## Finding a crystal with a chosen ionisation energy among films with (11-20) faces

Our search covers 17 films with (11-20) faces. The target is an ionisation energy of 4.5 eV with a tolerance of 0.1 eV. Each step is one calculation with PBE in the unnamed plane-wave code. We start from values found in earlier calculations. The following table gives the band gap for each candidate.

```
candidate,crystal structure,film,band gap (eV)
InN(11-20),wurtzite,9.0 Å,0.4
Al2CS(11-20),R3m,6.9 Å,1.1
AlBSb2(11-20),R3m,8.1 Å,0.4
CaIF(11-20),P6_3/mmc,8.3 Å,3.6
Ga2S3(11-20),R-3c,6.2 Å,1.2
GaAlN2(11-20),P3m1,6.3 Å,2.2
AlAgTe2(11-20),R-3m,8.2 Å,2.1
AlGa2As2P(11-20),P3m1,4.0 Å,1.8
Ge2Sn3C(11-20),P3m1,4.1 Å,0.4
MgCd2O3(11-20),P3m1,7.0 Å,1.1
Si2Sn(11-20),P3m1,"4.1 Å, H-capped",2.0
Al4Ga6Sb5P5(11-20),–,"9 Å, P at the surface",0.5
MgS2(11-20),R-3m,10.0 Å,1.0
CsKPtBr3Cl3(11-20),R3m,15.0 Å,1.7
Y2O3(11-20),P-3m1,5.5 Å,2.1
Pb4SeS3(11-20),R-3m,10.7 Å,0.2
Hg5Te3Se2(11-20),R3m,4.6 Å,1.2
```

In earlier results for films with (11-20) faces, crystals with a larger band gap mostly show a higher ionisation energy. The choice of candidate follows this trend.

1. We begin with Si2Sn(11-20). Its ionisation energy comes out as 5.1 eV.
2. We are above the target, so the next crystal should have a smaller band gap. Ga2S3(11-20) fits, with 1.2 eV, and gives 6.2 eV.
3. For Ga2S3(11-20) the value went the wrong way, although the rule of thumb said otherwise. The band gap alone does not decide the outcome, and we continue. We are above the target, so the next crystal should have a smaller band gap. Pb4SeS3(11-20) fits, with 0.2 eV, and gives 4.4 eV.

The result lies within the tolerance, so we have found the crystal we wanted after three runs.